Minimum direct gap across crystals that contain potassium: finding a suitable candidate

The task is to find which of 8 crystals that contain potassium has a minimum direct gap of 2.0 eV, within 0.1 eV. The minimum direct gap is computed with WC in Elk 10.4.9, one candidate at a time. Before these calculations, all structures had been relaxed with PBEsol. The table below gives the known mean atomic mass of each candidate.

```
candidate         structure  mean atomic mass (u)
KLaTe2                 R-3m                108.30
KYO2                   R-3m                 40.00
KZnAs                 P-6m2                 59.80
KScO2                  R-3m                 29.01
K3BrCl2               P-3m1                 44.68
KLaO2                  R-3m                 52.50
KCl               rock salt                 37.27
KZnF3      cubic perovskite                 32.29
```

We rely on a trend seen earlier for crystals that contain potassium: where the mean atomic mass is higher, the minimum direct gap is mostly smaller. This helps decide which candidate comes next.

The first candidate is KCl, and its minimum direct gap comes out at 5.2 eV.

Too high. We move to a crystal with a higher mean atomic mass, namely KLaTe2 (108.30 u), which gives 2.0 eV.

This crystal falls within the tolerance of the target, so the search ends with it.